The density of Nb4SiCN2 (C2/m) as a function of biaxial strain in the (001) plane: search for the target value

For Nb4SiCN2 (C2/m), the biaxial strain in the (001) plane giving a density of 6.58 g/cm³ within 0.01 g/cm³ is located with SevenNet-0 calculations in SevenNet. Results can be obtained at 0, +1.5, +3 and +4.5 % and at no intermediate or additional settings.

A first run is made at 0 %, giving 6.86 g/cm³. It is known that stretching a crystal usually lowers its density. With the current value too high, +1.5 % was therefore chosen next, and 6.76 g/cm³ was obtained. The linear estimate based on the last two runs is +4.2 %. Taking the nearest available setting, +4.5 %, yields 6.58 g/cm³. This result lies within the tolerance of the target value, so no further runs were made.